**Screening crystals of space group Amm2 that contain sulfur by maximum zone-centre phonon frequency without LO shift**

Which of 9 crystals of space group Amm2 that contain sulfur has a maximum zone-centre phonon frequency without LO shift of 315.49 cm⁻¹, within 10.00 cm⁻¹? The maximum zone-centre phonon frequency without LO shift is calculated for one candidate at a time, with MACE-MPA-0 in MACE.

We start from earlier calculations. They give the following volume per atom for the candidates.

<table>
<tr><th>candidate</th><th>volume per atom (Å³)</th></tr>
<tr><td>Li12Bi4SO11</td><td>13.185</td></tr>
<tr><td>Cd2Pb4TeSe4S</td><td>28.826</td></tr>
<tr><td>ZrHfTi2S8</td><td>19.225</td></tr>
<tr><td>Cd2SeSO8</td><td>14.604</td></tr>
<tr><td>CaZn3S4</td><td>23.879</td></tr>
<tr><td>Mg2Pb4TeSe4S</td><td>28.243</td></tr>
<tr><td>Cu5PS4Cl2</td><td>17.341</td></tr>
<tr><td>NaLaHf2S6</td><td>24.538</td></tr>
<tr><td>Ta2CS</td><td>14.302</td></tr>
</table>

For crystals of space group Amm2 that contain sulfur, earlier results help. When the volume per atom is larger, the maximum zone-centre phonon frequency without LO shift is mostly lower. The choice follows this trend.

We start with Cu5PS4Cl2. The result is 446.16 cm⁻¹. That is too high. So a crystal with a larger volume per atom comes next: ZrHfTi2S8, whose volume per atom is 19.225 Å³. It gives 321.86 cm⁻¹. That is close enough to 315.49 cm⁻¹. The search ends after two runs.